Using AM05 in SIESTA 5.4.2, the Young's modulus is calculated for one candidate after another, in order to find which of 10 crystals with the zinc-blende structure reaches 55.0 GPa within 4.0 GPa. The mean nearest-neighbour distance of each candidate is known from earlier calculations and is listed below.

| candidate | mean nearest-neighbour distance (Å) |
|---|---|
| InN | 2.1777 |
| AgBr | 2.6988 |
| HgS | 2.5739 |
| BP | 1.9697 |
| CuBr | 2.4505 |
| InP | 2.5639 |
| GaP | 2.3695 |
| InSb | 2.8442 |
| AlP | 2.3788 |
| InAs | 2.6589 |

The choice is guided by earlier results for crystals with the zinc-blende structure: where the mean nearest-neighbour distance is larger, the Young's modulus mostly takes a smaller value.

1. The first candidate is BP, whose Young's modulus comes out as 359.2 GPa.
2. As the value exceeds the target, the next candidate should have a larger mean nearest-neighbour distance. This is AgBr, at 2.6988 Å, which gives 11.9 GPa.
3. The last two results suggest, by a linear estimate, a mean nearest-neighbour distance of about 2.6083 Å. HgS is closest among those left, at 2.5739 Å. It yields 53.7 GPa.

As this agrees with the target value of 55.0 GPa within the tolerance, this crystal is the one sought.